The mean nearest-neighbour distance of Li3BiS3 (R3c) depends on the pressure. Using PBEsol in GPAW, we search for the setting that brings it to 2.332 Å, within 0.005 Å. Each run must use one of the following settings: 0, 5, 10, 15 and 20 GPa.

A first calculation is made at 15 GPa. The result is 2.366 Å. Because the current value is too high and pressure usually brings the atoms closer together, the setting is moved accordingly. The run at 20 GPa gives 2.333 Å. Since this is within the tolerance, the search is complete.